Among 13 films with (11-20) faces, the aim was to find one with an electron affinity of 3.678 eV, within 0.070 eV. Each candidate was calculated separately with SCAN in GPAW 26.7.0. The crystal structures used here had been relaxed beforehand with PBEsol. The following table gives the band gap of the candidates, which had been calculated earlier.

```json
[
  {"candidate": "Si5Sn(11-20)", "crystal structure": "P3m1", "film": "5.9 Å, H-capped", "band gap (eV)": 1.7},
  {"candidate": "AlGaSbP(11-20)", "crystal structure": "P3m1", "film": "12.3 Å", "band gap (eV)": 0.9},
  {"candidate": "AlGa2As2P(11-20)", "crystal structure": "P3m1", "film": "7.9 Å", "band gap (eV)": 1.3},
  {"candidate": "LiGaGe(11-20)", "crystal structure": "P6_3mc", "film": "4.2 Å", "band gap (eV)": 0.2},
  {"candidate": "AlBPN(11-20)", "crystal structure": "R3m", "film": "9.5 Å", "band gap (eV)": 1.4},
  {"candidate": "Al2GaAs3(11-20)", "crystal structure": "P3m1", "film": "6.0 Å", "band gap (eV)": 0.4},
  {"candidate": "Cd2SeS(11-20)", "crystal structure": "P3m1", "film": "8.4 Å", "band gap (eV)": 2.1},
  {"candidate": "GaBP2(11-20)", "crystal structure": "P3m1", "film": "5.2 Å", "band gap (eV)": 0.2},
  {"candidate": "GaBAs2(11-20)", "crystal structure": "R3m", "film": "7.4 Å", "band gap (eV)": 0.8},
  {"candidate": "Si2Ge(11-20)", "crystal structure": "P-3m1", "film": "3.9 Å, H-capped", "band gap (eV)": 2.3},
  {"candidate": "GeTe(11-20)", "crystal structure": "R3m", "film": "12.5 Å", "band gap (eV)": 0.6},
  {"candidate": "GaTlAsP(11-20)", "crystal structure": "R3m", "film": "6.2 Å", "band gap (eV)": 0.5},
  {"candidate": "Al2GaAs2P(11-20)", "crystal structure": "P3m1", "film": "7.9 Å", "band gap (eV)": 1.4}
]
```

Earlier results showed a trend for films with (11-20) faces: those with a larger band gap mostly had a smaller electron affinity. This guided which candidate was tried.

I started with Al2GaAs2P(11-20), which gave 4.217 eV. Since the result was above the target, I moved to a larger band gap and took Cd2SeS(11-20) (2.1 eV). This gave 4.144 eV. This was too high, so a crystal with a larger band gap was chosen next: Si2Ge(11-20), whose band gap was 2.3 eV. It gave 2.903 eV. The search was stopped because no untried candidate had a band gap between 2.1 eV and 2.3 eV, which was the range where the results and the search rule placed the wanted crystal. The nearest value found was 4.144 eV, for Cd2SeS(11-20).